The strain along [001] under uniaxial stress at which LaPt2GeSn (Pmm2) reaches the wanted transverse strain

Our aim was to tune the strain along [001] under uniaxial stress until the transverse strain of LaPt2GeSn (Pmm2) came within 0.2 % of -0.9 %. All runs were done in UPET with PET-OMat-S. Only the settings -3, -1.5, +1.5 and +3 % were possible for the runs.

At +3 %, the result is -1.6 %.

Our current value is too low. From physics we expect that a crystal that is stretched in one direction usually shrinks across it. Following that, we chose +1.5 %, and it gave -0.9 %.

That lies within the tolerance of the target, so no more runs are needed.